Si3GeO8 (C2): vary biaxial strain in the (001) plane until the minimum direct gap is 5.491 eV (tolerance 0.008 eV). Calculated with r2SCAN using VASP 6.6.1. Runs are available only at -2.4, -1.2, 0, +1.2 and +2.4 %.

At 0 %: 5.553 eV. Above target, direction unknown from one point. Second run at -2.4 % gives 5.601 eV. From a linear fit to the last two runs, target near +3.1 %. Closest setting +2.4 % gives 5.476 eV. Since the target falls between 0 % and +2.4 %, the next run is at +1.2 %. It gives 5.515 eV. Search ends without a match. The target, 5.491 eV, falls between the results for the adjacent settings +1.2 % and +2.4 %, and both miss the tolerance. +2.4 % comes closest with 5.476 eV. A straight line between them crosses the target near +1.9 %.